# Selecting by minimum optical phonon frequency from a set of crystals with the fluorite structure

The task is to find, among 9 crystals with the fluorite structure, one whose minimum optical phonon frequency is 866.12 cm⁻¹ to within 40.00 cm⁻¹. Each candidate is calculated in turn with SevenNet-l3i5 in SevenNet 0.13.0.

The mean atomic mass is already known for every candidate, as listed below.

| candidate | mean atomic mass (u) |
|---|---|
| TiH2 | 16.63 |
| ScH2 | 15.66 |
| TiSi2 | 34.68 |
| PtW2 | 187.59 |
| ZrO2 | 41.07 |
| CaF2 | 26.02 |
| ZrS2 | 51.78 |
| ZrSe2 | 83.06 |
| MnSi2 | 37.04 |

We can be guided by a trend seen before in crystals with the fluorite structure: those with a higher mean atomic mass mostly have a lower minimum optical phonon frequency.

A calculation for ZrS2 comes first and yields 186.73 cm⁻¹. The result is below the target. The next candidate should have a lower mean atomic mass, so we take ScH2 (15.66 u) and obtain 1271.78 cm⁻¹. The linear estimate from the last two results is a mean atomic mass of about 29.16 u. We take CaF2, whose mean atomic mass of 26.02 u is nearest, and obtain 216.34 cm⁻¹. A straight line through the last two results puts the target at a mean atomic mass of about 19.64 u. Of the remaining crystals, TiH2 comes nearest (16.63 u), and it gives 1074.04 cm⁻¹. At this point the search stops without a match. From the results so far and the rule that guided the search, the crystal we want should have a mean atomic mass between 16.63 u and 26.02 u, yet none of the untried candidates falls in that range. The closest result came from TiH2, with 1074.04 cm⁻¹.